Calculations with the unnamed code at the PBEsol level are applied to 9 crystals of three elements, one at a time, to find a crystal whose Debye temperature is 799.4 K within 10.0 K.

The volume per atom of each candidate is known from earlier calculations and is listed in the following table.

<table>
<tr><th>candidate</th><th>structure</th><th>volume per atom (Å³)</th></tr>
<tr><td>Zn5Cd2Se7</td><td>R3m</td><td>23.92</td></tr>
<tr><td>ZrTaV4</td><td>Pmma</td><td>15.26</td></tr>
<tr><td>Al2CuAg</td><td>P-6m2</td><td>14.75</td></tr>
<tr><td>Ni2AgGe</td><td>Heusler</td><td>12.72</td></tr>
<tr><td>TaV2N3</td><td>R32</td><td>9.19</td></tr>
<tr><td>GaNi5P</td><td>P4/mmm</td><td>11.17</td></tr>
<tr><td>MgCdTe2</td><td>I-42d</td><td>33.74</td></tr>
<tr><td>Al4CoIr2</td><td>R-3m</td><td>14.21</td></tr>
<tr><td>ThV2H2</td><td>P6/mmm</td><td>12.29</td></tr>
</table>

Among crystals of three elements, earlier results indicate that a larger volume per atom mostly goes together with a lower Debye temperature, which served as a guide in selecting the next candidate. The first calculation, for ZrTaV4, returns 222.0 K. Since the target is undershot, the next candidate is GaNi5P, whose volume per atom is smaller at 11.17 Å³, and it returns 512.9 K. As the result falls short of the target, the search turns to a crystal with a smaller volume per atom, namely TaV2N3 (9.19 Å³), and obtains 800.5 K. After three runs, TaV2N3 is found to meet the target, with 800.5 K.